Minimum direct gap of AlAs (zinc blende) as a function of strain along [111] under uniaxial stress

Calculations with TASK in GPAW are used to find a suitable strain along [111] under uniaxial stress for AlAs (zinc blende). The target is a minimum direct gap of 3.68 eV. The tolerance is 0.01 eV. Structure relaxation was done in a separate step with PBEsol. Runs are possible only at the following settings: -3, -2, -1 and 0 %.

The search starts at 0 %. The result is 3.72 eV. An extreme setting was used first. Its result is too high. This leaves the settings on one side only. The workflow selects −2 % from them and obtains 3.62 eV. The last two results define a straight line. This line meets the target at about −0.8 %. The next run uses the nearest setting, −1 %, and gives 3.68 eV. The result is close enough to the target. The search finishes after three runs.

Each run of the workflow has one row in the table below. The rows keep the order of the runs.

```
strain (%)	minimum direct gap (eV)
0	3.72
-2	3.62
-1	3.68
```